### Screening films that contain aluminium by electron affinity

To find a crystal with an electron affinity of 4.9 eV, within 0.1 eV, among 11 films that contain aluminium, we calculate the electron affinity of the candidates one by one, with LDA in CP2K 2026.2. The crystal structures were relaxed beforehand with PBEsol. From earlier calculations we already know the band gap of every candidate. They are collected here.

| candidate | crystal structure | film | band gap (eV) |
|---|---|---|---|
| Al4InAs2P3(100) | Imm2 | 6.0 Å | 0.23 |
| Al4GaP5(100) | Imm2 | 7.7 Å | 1.32 |
| AlGa3As2P2(11-20) | R3m | 3.9 Å | 1.71 |
| GaAlAs2(010) | Cm | 10.1 Å | 0.73 |
| AlGa2N3(11-20) | P3m1 | 7.9 Å | 1.71 |
| AlHO2(010) | Pnma | 7.1 Å | 3.87 |
| AlB3As2P2(010) | Cm | 6.8 Å | 0.39 |
| AlN(11-20) | wurtzite | 7.8 Å | 2.83 |
| Al2O3(110) | C2/m | 8.5 Å | 3.29 |
| AlIn4Sb2P3(11-20) | R3m | 8.6 Å | 0.99 |
| GaAlN2(100) | Pmn2_1 | 7.9 Å | 2.23 |

For films that contain aluminium, earlier results suggest that where the band gap is larger, the electron affinity is mostly smaller. That points us toward the next candidate.

1. First we calculate AlGa3As2P2(11-20) and obtain 3.9 eV.
2. The result falls short of the target. Next comes Al4InAs2P3(100), with a smaller band gap of 0.23 eV, and it gives 5.2 eV.
3. From a linear estimate based on the last two results, the target lies at a band gap of about 0.57 eV. The nearest remaining candidate, GaAlAs2(010) with 0.73 eV, gives 4.4 eV.
4. The straight line through the two most recent results meets the target at a band gap near 0.42 eV. So AlB3As2P2(010) is next, at 0.39 eV, and it gives 4.9 eV.

This is the crystal we were looking for, and the search ends here.